We searched 12 crystals of space group P4mm that contain oxygen for a volume per atom of 13.991 Å³ (within 0.300 Å³). The volume per atom of each candidate was computed in turn with rev-vdW-DF2 in VASP. The mean atomic mass of each candidate is already available, as the following table shows.

\begin{tabular}{lr}
\hline
candidate & mean atomic mass (u) \\
\hline
SnPb3O4 & 100.5 \\
CdSn5O6 & 66.8 \\
MgSn2O3 & 51.6 \\
LiGaO2 & 27.2 \\
ZnCd2O3 & 56.4 \\
MgGe3O4 & 38.3 \\
CoRuSb2O6 & 50.0 \\
ScBiO3 & 60.4 \\
SrTiO3 & 36.7 \\
Fe2SeI2O & 76.7 \\
BaSnO2 & 72.0 \\
Cu2GeSnO4 & 47.8 \\
\hline
\end{tabular}

We are guided by earlier results for crystals of space group P4mm that contain oxygen, in which a higher mean atomic mass mostly came with a larger volume per atom. First in line is Fe2SeI2O. Its volume per atom is 20.721 Å³. Since the value is too high, the next candidate should have a lower mean atomic mass. We chose SrTiO3, with 36.7 u, and found 12.028 Å³. A straight line through the last two results puts the target at a mean atomic mass of about 45.7 u. Of the candidates left, Cu2GeSnO4 comes nearest, with 47.8 u, and it gives 14.077 Å³. This is within the tolerance of the target value, so this crystal is the one we were looking for, found after three runs.